## Matching a required formation energy within crystals that contain gallium

Among 15 crystals that contain gallium, a crystal with a formation energy of -1.3977 eV/atom (tolerance 0.1000 eV/atom) is sought. Candidates are calculated one after the other with PBE using SIESTA. Values of the mean nearest-neighbour distance are available for all candidates from earlier calculations. They are set out in the following table.

```
candidate           mean nearest-neighbour distance (Å)
GaBSb2 (R3m)                                       2.42
AlGa3As2N2 (Fmm2)                                  2.14
Al6GaAs7 (I-4m2)                                   2.49
Sc3AlGa2N6 (Cm)                                    1.99
AlGa2In3As6 (P3m1)                                 2.56
GaInP2 (P-4m2)                                     2.48
GaInP2 (R-3m)                                      2.66
ScGaN2 (P-4m2)                                     2.04
Y2AlGaO6 (R-3)                                     1.99
LaGaO3 (Imma)                                      2.09
Ga5SbP4 (Imm2)                                     2.43
Ga2PN (P-4m2)                                      2.14
AlGa2N3 (P3m1)                                     1.94
ScGaO3 (R3c)                                       1.98
SrGaAg2 (R-3m)                                     2.87
```

Among crystals that contain gallium, those with a larger mean nearest-neighbour distance have mostly been found to have a higher formation energy as well. The choice is guided accordingly. The first crystal calculated is ScGaN2, with a formation energy of -1.1347 eV/atom. Since the result is too high, a smaller mean nearest-neighbour distance is required. The candidate ScGaO3 (1.98 Å) gives -2.6837 eV/atom. Too low a value calls for a larger mean nearest-neighbour distance, and Sc3AlGa2N6, with 1.99 Å, is calculated next, yielding -1.3842 eV/atom. This crystal is accordingly taken as the one that was looked for, and no further crystals are examined.